Finding the biaxial strain in the (100) plane that gives Ta2O5 (Cmmm) the wanted band gap

At which biaxial strain in the (100) plane does the band gap of Ta2O5 (Cmmm) reach 2.304 eV, within 0.002 eV? I ran rVV10 calculations in Quantum ESPRESSO 7.5 to find out. These runs start from structures that HSE06 had already relaxed. Calculations were possible at 0, +1.2, +2.4 and +3.6 %, and at no other settings.

Starting point 0 %, result 2.310 eV. First run: an extreme setting, and the value is too high. There is nothing further out in that direction, so the search moves the other way. +2.4 % gives 2.265 eV. With the target bracketed by 0 % and +2.4 %, +1.2 % is the next setting to try, and it gives 2.304 eV. With 2.304 eV at +1.2 %, the target is met. The search took three runs in all.